### Finding the strain along [110] under uniaxial stress at which Sc3AlN4 (P4/mmm) reaches a given transverse strain

At which strain along [110] under uniaxial stress does the transverse strain of Sc3AlN4 (P4/mmm) come to −0.432 %, to within 0.040 %? We answer this question with PET-OMAD-S+D3(BJ) calculations in UPET 0.3.1. The admissible settings for a run are -2.4, -1.2, +1.2 and +2.4 %. No other values can be treated.

A first calculation at +1.2 % gives a value of −0.215 %.
Because a crystal that is stretched in one direction usually shrinks across it, a result that is too high tells us on which side of the current setting to look. The next run uses +2.4 % and yields −0.419 %.
This lies within the tolerance of the target, and the search ends here after two runs.